In this exercise we look among 14 crystals of space group P-62m for one with an elastic constant C11 of 396 GPa, within 10 GPa. The elastic constant C11 is calculated for one candidate at a time with PBEsol in VASP 6.6.1.

For every candidate the formation energy is known from earlier calculations, and the table below summarises these values.

| candidate | formation energy (eV/atom) |
|---|---|
| TiNbSi | -0.7283 |
| ZrPdSi | -1.0377 |
| LiRuP | -0.6459 |
| SrAs | -1.0780 |
| Zr3Al3Cu2Pd | -0.5803 |
| Ba2SrCl6 | -2.6053 |
| K5AgTe3 | -0.7567 |
| ScPdSi | -1.0387 |
| NbWSi | -0.4934 |
| CaLiP | -1.0601 |
| TaPdSi | -0.6120 |
| Sc6GaTe2 | -0.7699 |
| PdPtSi | -0.7710 |
| Ru2Si | -0.3281 |

The choice of candidates is guided by earlier results for crystals of space group P-62m, in which a higher formation energy mostly comes with a higher elastic constant C11.

We start with PdPtSi, whose elastic constant C11 comes out as 300 GPa. Since we are below the target, the next candidate should have a higher formation energy. We choose Ru2Si, whose formation energy is -0.3281 eV/atom, and get 402 GPa. This is the crystal we wanted, found after two runs.